Search over pressure for a target band gap of SrSnO3 (I4/mcm)

The pressure is sought at which the band gap of SrSnO3 (I4/mcm) comes to 3.72 eV, to within 0.02 eV. Runs use LMBJ with VASP. Structures used here come from an earlier relaxation with HSE06. Calculations are available only at 0, 1.5, 3 and 6 GPa.

The first run, at 0 GPa, gives 3.62 eV. Because the first run, at the end of the range, gave too low a value, all remaining candidates lie on one side. The next is 1.5 GPa, with a result of 3.73 eV.

This is within the tolerance of the target, and the search ends after two runs. The runs, interpolated, place exactly 3.72 eV near 1.36 GPa.